At what pressure does the band gap of AlGa5As4P2 (R3) reach 1.108 eV, within 0.010 eV? Calculations with PBEsol+D3 in SIESTA answer the question. Before these calculations, the structures had already been relaxed with PBEsol. Runs were possible at a fixed set of values, namely 0, 2, 4 and 6 GPa.

At 0 GPa, the first calculation yields 0.907 eV. The first run sat at one end of the range of settings, and its result came out too low. That leaves settings on one side only. The next run, at 2 GPa, gives 1.020 eV. A straight line through the last two runs reaches the target at about 3.6 GPa. The nearest available setting is 4 GPa, which gives 1.113 eV. With 1.113 eV at 4 GPa, the target of 1.108 eV is met. Three runs were needed in all.